Biaxial strain in its plane as a handle on the film height of Al2TeSe (single layer)

Here's a search for the biaxial strain in its plane at which Al2TeSe (single layer) has a film height of 5.18 Å (tolerance 0.01 Å). All runs are PBEsol, done in VASP. The calculations can only be done at -1, 0, +1 and +2 %. Any answer has to come from that set.

First run: 0 %, giving 5.27 Å.

That's too high, and from one run there's no telling which way to go, so the second run is at +2 %. It gives 5.18 Å.

That's within the tolerance, so the search is done.